Which of 11 crystals of four elements has a minimum direct gap of 1.0 eV, within 0.2 eV, is determined by calculating the minimum direct gap for one candidate at a time with HSE06 in VASP. The calculations were performed on structures relaxed in advance with PBEsol. For every candidate, the mean atomic mass is available in advance, as listed here.

```
candidate,structure,mean atomic mass (u)
Cs2SnBrCl5,I4mm,71.30
Ga2InBiO6,P-3m1,55.92
Ba2TaBiO6,C2/m,76.06
MgZnGe2O6,R3,33.09
CdHgSn2Te4,Cm,132.60
SnPb2Te2Se,P-3m1,144.55
Al2GaInN4,P-42m,36.82
ScTa2AlO8,P2,46.82
NaLiCu2Se2,P4mm,52.49
Cs2NaScF6,Fm-3m,44.78
LaScAl2O6,P-3m1,33.38
```

The choice is guided by earlier results for crystals of four elements, in which a higher mean atomic mass mostly came with a smaller minimum direct gap.

For ScTa2AlO8, the first candidate, a minimum direct gap of 5.5 eV is obtained. With the result too high, CdHgSn2Te4 is calculated next, as its mean atomic mass of 132.60 u is higher. The value obtained is 0.9 eV. The crystal sought is thereby found, and no further candidates are examined.